You wanted to know what share of C replaced by N brings the mean nearest-neighbour distance of NbC (rock salt) to 2.224 Å, give or take 0.002 Å. I ran PBE calculations in SIESTA to find out. The set-up only allows runs at 0, 25, 50, 75 and 100 %, so I can't check any intermediate values.

To begin with I did a run at 100 % and got 2.217 Å.
The opening run took the setting at one limit of the range and fell short. Every remaining candidate therefore lay on one side, and 50 % came next, giving 2.230 Å.
A straight line through the last two runs reaches the target at about 73 %. The nearest available setting is 75 %, which gave 2.225 Å.
That falls within the tolerance, so no further runs were needed.